The question is at which biaxial strain in the (001) plane the volume per atom of GaP (zinc blende) reaches 20.188 Å³, within 0.020 Å³. It is answered by PBEsol calculations in VASP. No settings other than -1, -0.5, 0, +0.5 and +1 % are accessible for the runs.

First, 0 % is tried. This gives 20.071 Å³. It is known that stretching a crystal usually gives it more volume. With the current value too low, the search was therefore moved to +1 %, which gave 20.290 Å³. Linear estimation from the last two runs points to about +0.53 %, so +0.5 % is used as the nearest setting. This yields 20.181 Å³. This result is accepted, as it falls within the tolerance of the target. The search required three runs.